At which pressure does the density of InSe (P6_3/mmc) reach 5.687 g/cm³, within 0.020 g/cm³? This is answered with LDA calculations in SIESTA. Possible runs are restricted to the settings 0, 0.5, 1 and 2 GPa.

Starting at 0 GPa, the value comes out as 5.590 g/cm³.

Current value: too low. Because pressure raises the density, the search moves toward 0.5 GPa. Result: 5.680 g/cm³. This is within the tolerance, so the search stops here.